We seek the pressure at which ZnPb2N2 (I4/mmm) has a lattice parameter a of 3.8149 Å (tolerance 0.0100 Å). The lattice parameter a is calculated with PBEsol, using ABINIT 10.8.3. We may carry out runs at 0, 2.5, 5 and 10 GPa and at no intermediate or additional settings.

A first calculation at 0 GPa yields 3.8862 Å.

So far the result is too high, and pressure usually shortens the lattice parameters. This points to 2.5 GPa, where we obtain 3.8152 Å.

This falls within the tolerance, which ends the search.